Finding the right pressure for the volume per atom of SnPbTeSe (Pmn2_1)

We looked for the pressure that brings the volume per atom of SnPbTeSe (Pmn2_1) to 29.529 Å³, with a tolerance of 0.200 Å³, using rev-vdW-DF2 in VASP 6.6.1. The runs were limited to 0, 1.5, 3 and 6 GPa, so no other settings were available to us.

The run at 0 GPa comes out at 31.112 Å³.

So far the value is too high. We know that pressure lowers the volume per atom, so the next step was 1.5 GPa, which gave 29.651 Å³. That lies within the tolerance of the target, so no more runs are needed.